Calculations with PET-OMat-S in UPET 0.3.1 were used to establish at which biaxial strain in the (0001) plane the volume per atom of GaAg2 (P-62m) comes to 17.537 Å³, with a tolerance of 0.010 Å³. Calculations are available only at -0.5, 0, +0.5 and +1 %.

Starting at 0 % gave 17.340 Å³. Because stretching a crystal usually gives it more volume, a result that is too low indicates on which side the next setting lies. +1 % was therefore run, giving 17.541 Å³. The required value of 17.537 Å³ is reproduced within the tolerance. No further settings were tried. An exact value of 17.537 Å³ would be expected at approximately +0.980 %, by interpolation between the runs.